The target is a uniaxial stress of -10.699 GPa for ReB2 (P6_3/mmc). A deviation of up to 1.000 GPa is acceptable. We change the strain along [0001] under uniaxial stress and calculate with PBE in GPAW. Keep in mind that only a few settings are available. They are -1, -0.5, +0.5 and +1 %.

Our starting point is +1 %. There the calculation gives 9.486 GPa.

The current value is too high. Here the physics helps, since more stretching needs more tensile stress. The next setting is therefore -0.5 %. It gives -5.018 GPa.

From the last two runs, a linear estimate gives about -1.09 %. The nearest available setting is -1 %. It yields -10.193 GPa.

This value lies within the tolerance. The search ends after three runs.